**Maximum zone-centre phonon frequency without LO shift of ZnCdSe2 (R3m) as a function of biaxial strain in the (0001) plane**

This section searches for the biaxial strain in the (0001) plane that gives ZnCdSe2 (R3m) a maximum zone-centre phonon frequency without LO shift of 305.18 cm⁻¹, with a tolerance of 0.60 cm⁻¹. All runs use Stillinger-Weber, as implemented in LAMMPS. Calculations are available only at 0, +1, +2 and +3 %.

At 0 %, the first run yields 317.90 cm⁻¹. With the extreme setting already giving too high a value, only settings in one direction are left to test. Next is +1 %, with a result of 314.01 cm⁻¹. From a linear estimate through the last two points, the target lies at about +3.3 %. The run at the nearest available setting, +3 %, gives 305.52 cm⁻¹. This run is within the tolerance, and the search concludes after three runs.

All runs from this section are summarized below in chronological order.

| strain (%) | max. phonon at Γ, no LO shift (cm⁻¹) |
|---|---|
| 0 | 317.90 |
| 1 | 314.01 |
| 3 | 305.52 |